This section locates the biaxial strain in the (001) plane at which the calculated density of AgAu5 (P2/m) equals 18.03 g/cm³, within 0.03 g/cm³. All runs use PBEsol in SIESTA 5.4.2. No setting other than -1.2, 0, +1.2 and +2.4 % can be sampled.

The first run, at 0 %, gives 17.82 g/cm³. -1.2 % is chosen next because the value is too low and stretching a crystal usually lowers its density. This run gives 18.03 g/cm³. This lies within the tolerance, and the search ends after two runs.